**The density of states near the Fermi level of crystals of space group I422 that contain lead: finding a match to a target**

Which of 9 crystals of space group I422 that contain lead has a density of states near the Fermi level of 0.42 states/eV per atom, within 0.02 states/eV per atom? The density of states near the Fermi level is calculated with PBE in GPAW, one candidate at a time. Earlier calculations supply the following values of mean nearest-neighbour distance:

| candidate | mean nearest-neighbour distance (Å) |
|---|---|
| NiHgPb4 | 3.026 |
| NiAuPb4 | 2.986 |
| AgAuPb4 | 3.075 |
| CoAuPb4 | 2.990 |
| CoHgPb4 | 3.031 |
| AuRhPb4 | 3.011 |
| HgPtPb4 | 3.067 |
| AuPdPb4 | 3.040 |
| HgRhPb4 | 3.048 |

Earlier results for crystals of space group I422 that contain lead show that those with a larger mean nearest-neighbour distance mostly have lower values of density of states near the Fermi level. This guides the choice. The search starts with AgAuPb4: 0.39 states/eV per atom. That is too low, so a crystal with a smaller mean nearest-neighbour distance comes next: HgPtPb4, with 3.067 Å. It gives 0.41 states/eV per atom. That meets the target of 0.42 states/eV per atom, and the search stops after two runs.